# Finding a crystal with a given density among crystals of space group R-3m

The aim is to identify, among 11 crystals of space group R-3m, one with a density of 6.1 g/cm³ (within 0.2 g/cm³), calculating candidates one after another with PBE+D3(BJ) in VASP.

The mean atomic mass is already known for every candidate and is listed below.

```json
[
  {"candidate": "TaSe2", "mean atomic mass (u)": 113.0},
  {"candidate": "BaZnF4", "mean atomic mass (u)": 46.5},
  {"candidate": "CdPtH6", "mean atomic mass (u)": 39.2},
  {"candidate": "VSe2", "mean atomic mass (u)": 69.6},
  {"candidate": "NiBr2", "mean atomic mass (u)": 72.8},
  {"candidate": "S", "mean atomic mass (u)": 32.1},
  {"candidate": "P5Br2", "mean atomic mass (u)": 45.0},
  {"candidate": "PtTe", "mean atomic mass (u)": 161.3},
  {"candidate": "Bi2Te2S", "mean atomic mass (u)": 141.0},
  {"candidate": "VMn3O8", "mean atomic mass (u)": 28.6},
  {"candidate": "Bi2SeO2", "mean atomic mass (u)": 105.8}
]
```

Since, for crystals of space group R-3m, a higher mean atomic mass has mostly been found together with a higher density, this trend served as a guide for the choice.

The search opens with Bi2SeO2, whose density comes out at 8.7 g/cm³. Too high. A crystal with a lower mean atomic mass is chosen, VSe2 (69.6 u), and gives 6.0 g/cm³. This matches 6.1 g/cm³ within the tolerance, and the search ends with this crystal.